**Finding the biaxial strain in the (001) plane that gives Mg3Zn2CdO6 (Cm) the wanted strain normal to the plane**

We want to find the biaxial strain in the (001) plane that brings the strain normal to the plane of Mg3Zn2CdO6 (Cm) to −1.5 %, within 0.2 %. The strain normal to the plane is calculated with PBE, using VASP. The available settings are limited to -2, -1, +1 and +2 %, and no runs are possible between or beyond them.

We start at −2 %, which gives 2.1 %. The value so far is too high. Since a crystal that is stretched in a plane usually gets thinner across it, the next run moves to +1 %, which gives −1.1 %. The value approached the target without reaching it, so the next run moves on to +2 %. It gives −2.2 %. Between +1 % and +2 %, two adjacent settings, the result passes through −1.5 %, yet neither setting lands within the tolerance. The closest result is −1.1 %, from +1 %. A linear estimate places −1.5 % at roughly +1.4 %.